The question here is which biaxial strain in the (0001) plane brings the density of GeSn (P3m1) to 5.733 g/cm³, within 0.020 g/cm³. I ran LDA in CP2K to find it. The available runs cover -2, -1, 0, +1 and +2 % and nothing in between.

Starting at 0 %, I obtain 5.820 g/cm³.

With the value too high, I used what is known from physics: stretching a crystal usually lowers its density. That pointed me to +1 %, and the run gave 5.727 g/cm³.

That is within the tolerance, so I ended the search here after two runs.